Tuning the mean nearest-neighbour distance of ScAl2BiO6 (I-42m) by pressure

The aim is to find the pressure at which ScAl2BiO6 (I-42m) has a mean nearest-neighbour distance of 1.981 Å, within 0.001 Å. Method: PBE in CP2K. The search is limited to 0, 2, 4 and 8 GPa, as runs at other settings are not possible.

First run: 0 GPa, result 1.987 Å. The current value is too high. It is known that pressure usually brings the atoms closer together. This points to 4 GPa, and the run there gives 1.976 Å. The last two results, joined by a straight line, hit the target at about 2.2 GPa. A run at 2 GPa, the nearest setting, gives 1.981 Å. This is within the tolerance of the target, so the search ends.